# Screening crystals that contain barium by band gap

We are looking for a crystal among 13 crystals that contain barium whose band gap is 2.713 eV, give or take 0.200 eV. Each candidate is calculated separately with HSE06@PBE in GPAW. The crystal structures had been relaxed with PBEsol before these calculations. Each candidate comes with a known mean atomic mass, listed below.

```
candidate   structure  mean atomic mass (u)
Ba2ZrSnO6       Fm-3m                    58
BaSrZrSnO6   P4_2/mmc                    53
BaSnS2         P2_1/c                    80
BaSrAg4O4       I-4m2                    72
BaSrMo2O8         I-4                    45
BaZn2F6         P-3m1                    42
Ba2SrSn3O9     P4/mmm                    57
Ba2CdHgO4      Pmn2_1                    81
BaZnO2         P3_121                    59
BaNaNbSnO6      F-43m                    47
BaSrHfSnO6        I-4                    62
BaHCl          P4/nmm                    58
Ba3PbTe4        Pm-3m                   141
```

Earlier results for crystals that contain barium show that those with a higher mean atomic mass mostly have a smaller band gap. We use this to guide the choice.

First we calculate BaNaNbSnO6 and get 5.319 eV. Since the result is too high, the next candidate should have a higher mean atomic mass. We take Ba2CdHgO4 (81 u) and get 1.743 eV. Fitting a straight line to the last two results gives a mean atomic mass of about 72 u. The best match left is BaSrAg4O4 (72 u), which comes out at 2.850 eV. With this result, the crystal we were after has been found.